The question for this entry: at which biaxial strain in the (010) plane does the band gap of YInN2 (P2_1/m) reach 0.780 eV, within 0.020 eV? We answer it with PBEsol calculations in VASP 6.6.1. Only -1.5, 0, +1.5 and +3 % are available as settings for a run.

The first run, at +3 %, gives 0.346 eV. The first run sat at one end of the available range and came out too low, so only settings on one side remain. The next run uses 0 % and gives 0.739 eV.

Right direction, too small a step. So we continue to -1.5 % and get 0.853 eV. The search ends without a match. The target of 0.780 eV lies between the results for -1.5 % and 0 %, which are neighbouring settings, but neither result is within the tolerance. The closer one is 0 %, with 0.739 eV. A straight line between the two results reaches the target at about -0.5 %.

Below is the full list of runs, in the same order as they were made.

```
strain (%),band gap (eV)
3,0.346
0,0.739
-1.5,0.853
```